At which strain along [110] under uniaxial stress does the volume per atom of NbAlPb2O6 (Fm-3m) reach 12.103 Å³, within 0.010 Å³? I answer this with PBEsol calculations in VASP 6.6.1. Runs are available at -1.2, 0, +1.2 and +2.4 % and at no other setting.

My first run, at 0 %, gives 11.963 Å³.

With the value too low, I look at what we know: stretching a crystal usually gives it more volume. This points me to +1.2 %, and that run gives 12.030 Å³.

A straight line through the last two runs reaches the target at about +2.5 %. The nearest setting available is +2.4 %, and it gives 12.099 Å³.

This is within the tolerance of the target, so I stop here after three runs.